The biaxial strain in the (0001) plane required for a prescribed volume per atom in AlInO3 (R3c)

Using MACE 0.3.16 at the MACE-MPA-0 level, I search for the biaxial strain in the (0001) plane that brings the volume per atom of AlInO3 (R3c) to 10.685 Å³, with a tolerance of 0.030 Å³. I could only run calculations at -2, -1, 0, +1 and +2 %, so the answer is restricted to these settings.

My first run, at 0 %, gives 10.553 Å³. At this point my result was too low. It is known that stretching a crystal usually gives it more volume, so the next setting I chose was +2 %, and it yielded 10.822 Å³. Drawing a straight line through the two most recent results, I place the target at about +1.0 %. The calculation at +1 %, the closest setting available, yields 10.685 Å³. The result agrees with 10.685 Å³ within the tolerance, which concluded the search. In total I made three runs.